I looked for the biaxial strain in the (001) plane that brings the mean nearest-neighbour distance of KCu4S3 (P4/mmm) to 2.4508 Å, within 0.0009 Å, using HSE03 in the unnamed code. Runs are limited to -2, -1, 0, +1 and +2 %, and no other settings are available.

The first setting tried is -1 %, which gives 2.4561 Å.
The current value is too high, and stretching a crystal usually moves its atoms apart. That makes -2 % the sensible next step. It gave 2.4513 Å.
This one is inside the tolerance, which ends the search.